### Maximum zone-centre phonon frequency without LO shift across crystals of space group I2_12_12_1 and choice of a crystal with the wanted value

Using UPET with PET-OMAD-S, the maximum zone-centre phonon frequency without LO shift was computed candidate by candidate to find which of 12 crystals of space group I2_12_12_1 comes to 329.40 cm⁻¹ within 20.00 cm⁻¹.

The mean atomic mass is already known for every candidate and is listed below.

```
candidate,mean atomic mass (u)
HfSiGeN4,47.89
SiGePbN4,51.99
ZrSiGeN4,35.42
CdSiAsP,61.60
ZnPbAsP,94.62
CaSiAsP,43.51
MgSiAsP,39.57
SiGeSnN4,39.35
GaCuTeS,73.23
ZnSnSeC,68.77
AlGaBiAs,95.15
GeSeS,61.22
```

The choice of candidates was guided by earlier results for crystals of space group I2_12_12_1, in which those with a higher mean atomic mass mostly show a lower maximum zone-centre phonon frequency without LO shift.

Calculation starts with CaSiAsP, which gives 493.74 cm⁻¹. As the value is above the target, GeSeS is chosen next for its higher mean atomic mass of 61.22 u, and it gives 373.19 cm⁻¹. A straight line through the last two results puts the target at a mean atomic mass of about 67.65 u. Of the remaining candidates, ZnSnSeC comes nearest (68.77 u) and gives 608.12 cm⁻¹. Against the expectation from the mean atomic mass, ZnSnSeC moves the result away from the target, showing that other factors matter as well. As the value is above the target, ZnPbAsP is chosen next for its higher mean atomic mass of 94.62 u, and it gives 319.69 cm⁻¹. This matches 329.40 cm⁻¹ within the tolerance, and the search ends with this crystal.